Which of these 13 zinc-doped crystals reaches a substitution energy of 1.33 eV? A miss of up to 0.30 eV is allowed. We compute the substitution energy of one candidate after another, using r2SCAN+rVV10 in the unnamed code. Below is the distance to the site's neighbours for each candidate. These values come from earlier calculations.

```
candidate	crystal structure	defect	mean distance to neighbours (Å)
SrTiO3	cubic perovskite	Zn-doped, cell of 40 atoms	2.0025
Ba2In2O5	Ima2	Zn-doped, cell of 36 atoms	2.1646
Ga6P5N	Cm	Zn-doped, cell of 36 atoms	2.1353
MgGa2O4	Imma	Zn-doped, cell of 56 atoms	1.9470
Ti2Al2NiCu2Ir	P-4m2	Zn-doped, cell of 32 atoms	2.5921
GeO2	P3_121	Zn-doped, cell of 27 atoms	1.8710
MgB2	P6/mmm	Zn-doped, cell of 72 atoms	2.4843
SiN2	Pa-3	Zn-doped, cell of 48 atoms	2.0023
GaInSb2	P3m1	Zn-doped, cell of 36 atoms	2.6093
BaSi2	Pnma	Zn-doped, cell of 48 atoms	2.7132
GaBO3	R-3c	Zn-doped, cell of 40 atoms	1.7727
Fe	fcc	Zn-doped, cell of 27 atoms	2.5620
Li5Al4	C2/m	Zn-doped, cell of 72 atoms	2.8924
```

We use a rule from earlier results for zinc-doped crystals. A larger distance to the site's neighbours usually comes with a lower substitution energy. This guides the choice.

1. We begin with Zn-doped SiN2. It gives 5.63 eV.
2. That is too high. So we pick a crystal with a larger distance to the site's neighbours: Zn-doped MgB2, whose distance to the site's neighbours is 2.4843 Å. It gives 1.34 eV.

That is the crystal we wanted. It took two runs.